Out of 9 crystals of space group Imm2, which one has a Fermi velocity of 2.605 ×10⁵ m/s (within 0.100 ×10⁵ m/s)? To find out, we calculated the Fermi velocity for the candidates one after the other, using PBE in VASP. For the crystal structures we relied on a previous relaxation done with PBEsol.

The known mean atomic mass values of the candidates are these:

| candidate | mean atomic mass (u) |
|---|---|
| HfTi3 | 80.5 |
| Co3Pd | 70.8 |
| FeCoNi | 57.8 |
| Nb2AsP | 72.9 |
| Ru3Mo | 99.8 |
| TiWSi2 | 72.0 |
| CoNiCu2 | 61.2 |
| CoNiPt | 104.2 |
| CoNiCu | 60.4 |

To pick candidates, we used a trend from earlier results for crystals of space group Imm2. There, a higher mean atomic mass mostly comes with a higher Fermi velocity.

First we calculated Nb2AsP: 3.156 ×10⁵ m/s.

The result is too high. CoNiCu2, with a mean atomic mass of 61.2 u, is a candidate with a lower mean atomic mass, and it gives 2.604 ×10⁵ m/s.

Since this is within the tolerance of the target, we can stop here.